There are 8 silicon-doped crystals to choose from. The aim is a maximum gap near the Fermi level of 2.76 eV, within 0.05 eV. Candidates are calculated one after the other with PBEsol in VASP 6.6.1.

We begin with known results. Earlier calculations provide the distance to the site's neighbours of each candidate, as listed below.

| candidate | crystal structure | defect | mean distance to neighbours (Å) |
|---|---|---|---|
| Ga4As3P | P-43m | Si-doped, cell of 32 atoms | 2.38 |
| Ga2InAs2P | Imm2 | Si-doped, cell of 30 atoms | 2.45 |
| Sc2AlIn3N6 | Pm | Si-doped, cell of 24 atoms | 2.17 |
| Al2Ga2SbAs3 | C2 | Si-doped, cell of 32 atoms | 2.42 |
| Ga2InAsP2 | Imm2 | Si-doped, cell of 30 atoms | 2.46 |
| MgAl2O4 | R3m | Si-doped, cell of 28 atoms | 1.93 |
| BaSb2O6 | P-31m | Si-doped, cell of 27 atoms | 1.80 |
| Mg2AsCl | P3m1 | Si-doped, −1.2% biaxial strain in the (0001) plane, cell of 36 atoms | 2.60 |

The choice is guided by a trend. For silicon-doped crystals, those with a larger distance to the site's neighbours mostly show a smaller maximum gap near the Fermi level. First, Si-doped Mg2AsCl is calculated. Its maximum gap near the Fermi level is 0.77 eV. The result lies below the target. We therefore turn to a crystal with a smaller distance to the site's neighbours: Si-doped MgAl2O4, at 1.93 Å. Its value is 1.92 eV. Too low. We move to a smaller distance to the site's neighbours and select Si-doped BaSb2O6, with 1.80 Å. There the value is 2.73 eV. This is the crystal we were looking for.